## A search over films with (11-20) faces that contain tellurium for a set ionisation energy

Exercise: which of 10 films with (11-20) faces that contain tellurium has an ionisation energy of 5.02 eV, within 0.02 eV? The ionisation energy is calculated with PBEsol in Quantum ESPRESSO, one candidate at a time.

Start with what is known. Earlier calculations give the following band gaps for the candidates.

\begin{tabular}{lrrr}
\hline
candidate & crystal structure & film & band gap (eV) \\
\hline
MgHgTeSe(11-20) & R3m & 6.7 Å & 1.4 \\
ZnCd2Te3(11-20) & P3m1 & 9.0 Å & 1.5 \\
AuAsTe2(11-20) & P3m1 & 7.0 Å & 0.2 \\
Cd4HgTe5(11-20) & R3m & 9.2 Å & 1.2 \\
Zn2Cd2Te3Se(11-20) & – & 9 Å, Se at the surface & 1.4 \\
Li2In2TeS3(11-20) & – & 8 Å, Te at the surface & 1.9 \\
CdHgTeSe(11-20) & P3m1 & 6.7 Å & 1.3 \\
Zn4Te2SeS(11-20) & P3m1 & 8.2 Å & 2.0 \\
ZnCdTe2(11-20) & R3m & 8.9 Å & 1.6 \\
ZnCd4Te4Se(11-20) & R3m & 8.9 Å & 1.4 \\
\hline
\end{tabular}

Earlier results for films with (11-20) faces that contain tellurium show that those with a larger band gap mostly have a higher ionisation energy. We use this to choose the next candidate.

1. For CdHgTeSe(11-20), the first candidate, we get 5.49 eV.
2. The result lies above the target. So we turn to AuAsTe2(11-20), which has a smaller band gap of 0.2 eV. Its value is 4.64 eV.
3. The result lies below the target. So we turn to Cd4HgTe5(11-20), which has a larger band gap of 1.2 eV. Its value is 5.21 eV.

After three runs, the search ends without a match for 5.02 eV. The band gap we need lies between 0.2 eV and 1.2 eV. This follows from the results and the rule that guided the search. No untried candidate lies in that window. The closest value we found was 5.21 eV, for Cd4HgTe5(11-20).